We search among 13 crystals that contain indium for a crystal with a maximum zone-centre phonon frequency without LO shift of 203 cm⁻¹, within 20 cm⁻¹. We calculate the maximum zone-centre phonon frequency without LO shift for one candidate at a time with r2SCAN in the unnamed code. We list the mean nearest-neighbour distance of all candidates, taken from earlier calculations, in the table below.

| candidate | structure | mean nearest-neighbour distance (Å) |
|---|---|---|
| In2CuAgTe4 | I-4 | 2.67 |
| LiInTe2 | R3m | 2.73 |
| InCu7O4 | C2/m | 1.89 |
| AlGa2InSb4 | P3m1 | 2.68 |
| In3Ni2 | P-3m1 | 2.62 |
| InAgGeSe4 | I-4 | 2.45 |
| Al2In2CoAu | R-3m | 2.53 |
| AlGa3In2N6 | P3m1 | 1.96 |
| In7Au4Sb | P-43m | 2.85 |
| InSi | rock salt | 2.80 |
| Sc3In2N5 | C2/m | 2.25 |
| Ga5InP6 | P3m1 | 2.38 |
| Al2GaIn2As5 | R3m | 2.49 |

The choice of candidates follows a trend seen in earlier results for crystals that contain indium. In these, a larger mean nearest-neighbour distance usually comes with a lower maximum zone-centre phonon frequency without LO shift.

Our first calculation, for InCu7O4, gives 657 cm⁻¹. Since the result is too high, the next candidate has a larger mean nearest-neighbour distance. In3Ni2 (2.62 Å) gives 208 cm⁻¹. The value matches the target of 203 cm⁻¹ within the tolerance, so this crystal ends the search after two runs.